Here we look for a pressure that brings the mean nearest-neighbour distance of Ge4SnTe5 (I4/mmm) to 2.9161 Å. The tolerance is 0.0050 Å. The runs use PBE in VASP 6.6.1. Only a fixed set of settings can be run: 0, 2, 4 and 6 GPa.

We start at 0 GPa. The result is 2.9775 Å. The last value was too high. Since pressure usually brings the atoms closer together, the right move is toward 2 GPa. The result there is 2.9531 Å. The value moved toward the target, but not all the way. The next setting is 6 GPa, further on. There we get 2.9002 Å. A straight line through the last two points meets the target at roughly 4.8 GPa. So we try 4 GPa next. The result is 2.9261 Å. The target of 2.9161 Å is bracketed by 4 GPa and 6 GPa, which are neighbouring settings. Both results still fall outside the tolerance. We report 4 GPa as the closest, with 2.9261 Å. If we draw a straight line between the two results, the target sits at about 4.8 GPa.

The following table sums up the runs. Rows follow the order in which they were made.

| pressure (GPa) | mean nearest-neighbour distance (Å) |
|---|---|
| 0 | 2.9775 |
| 2 | 2.9531 |
| 6 | 2.9002 |
| 4 | 2.9261 |